Finding a crystal with the wanted density among crystals that contain nitrogen

We have 8 crystals that contain nitrogen and want the one whose density is 7.2 g/cm³, give or take 0.1 g/cm³. Using LDA in CP2K 2026.2, we compute the density candidate by candidate.

Here are the candidates with their known mean atomic mass:

\begin{tabular}{lrr}
\hline
candidate & structure & mean atomic mass (u) \\
\hline
Al3In2BN6 & P3m1 & 33.8 \\
AlIn2PN2 & Cm & 52.6 \\
Al5InPN5 & P3m1 & 29.2 \\
Sn3N4 & Fd-3m & 58.9 \\
B6PN5 & P-6m2 & 13.8 \\
Sc2BN3 & P-3m1 & 23.8 \\
YGaN2 & Pmc2\_1 & 46.7 \\
GaIn2N3 & P3m1 & 56.9 \\
\hline
\end{tabular}

For crystals that contain nitrogen, earlier results suggest a simple rule: a higher mean atomic mass mostly means a higher density. We follow it here.

1. The first candidate is YGaN2, and its density comes out as 5.6 g/cm³.
2. The value is too low. Going to a higher mean atomic mass, the next candidate is Sn3N4 at 58.9 u, giving 7.7 g/cm³.
3. A linear estimate from the last two results points to a mean atomic mass of roughly 56.0 u. The closest remaining candidate is GaIn2N3, at 56.9 u, which gives 6.8 g/cm³.

Let's close this search. Our rule and the runs so far tell us the right crystal should sit between 56.9 u and 58.9 u in mean atomic mass. There is no remaining candidate in that interval. Of everything we computed, GaIn2N3 came closest, with 6.8 g/cm³.